**Finding the pressure that sets the maximum atomic spin moment of FeBiS3 (R3m)**

The target is a maximum atomic spin moment of 1.20 μB for FeBiS3 (R3m), with a tolerance of 0.05 μB. The pressure is varied, and each setting is calculated with PBEsol in GPAW. Only the values 0, 2, 4 and 8 GPa can be sampled in the calculations.

At 0 GPa, the first run gives 2.23 μB. Run one used the outermost setting, and the value came out too high. The remaining settings are all on one side. The search moved to 2 GPa. This run gave 2.11 μB. The step went the right way. Going further, to 4 GPa, gives 1.39 μB. The direction was right, but the step was too small. A run further on, at 8 GPa, gives 1.21 μB. This result lies close enough to the target of 1.20 μB. The search stops after four runs.